The question is which of 13 crystals of space group Fdd2 has a maximum atomic spin moment of 1.8 μB, to within 0.2 μB. We answer it with PBE+U calculations in VASP, one candidate at a time. The table below lists the volume per atom of each candidate from earlier calculations.

```
candidate   volume per atom (Å³)
Gd2Mg2Al                   26.38
V2CdP2O10                  11.42
KNa2Co2O4                  14.16
Ni3SnTeO8                  12.07
TiV2TlF10                  15.56
Eu2Pd2Ge                   23.77
Mn2Cr2O7                   12.59
V2CdAs2O10                 12.45
Ni3PbTeO8                  13.56
CaV2P2O10                  11.51
KTi2VF10                   15.67
V2CdN2O10                  10.18
Co2Te2O9                   11.76
```

Among crystals of space group Fdd2, a larger volume per atom mostly goes with a larger maximum atomic spin moment in earlier results. We use this trend to choose the next candidate. Starting with V2CdAs2O10, we find a maximum atomic spin moment of 1.1 μB. The value falls short of the target, and we choose KNa2Co2O4, whose volume per atom is larger at 14.16 Å³. It gives 2.9 μB. A linear estimate from the last two points suggests a volume per atom near 13.12 Å³. The closest remaining candidate is Ni3PbTeO8, at 13.56 Å³, giving 1.8 μB. The result identifies this crystal as the one sought.